Goal: a strain normal to the plane of 1.569 % (tolerance 0.100 %) for Ga5InN6 (P31m), by adjusting the biaxial strain in the (10-10) plane. Method: PBEsol in VASP 6.6.1. I can only run calculations at the following settings: -2, -1, +1 and +2 %.

Starting point: +2 %, result −1.246 %. So far the result is too low. It is known that a crystal that is stretched in a plane usually gets thinner across it. On that basis I continued with −1 %, which gave 0.718 %. The linear estimate from the two latest runs is −2.3 %. Taking the nearest setting, −2 %, I obtained 1.520 %. The result lies within the tolerance of the target, so no further runs are needed.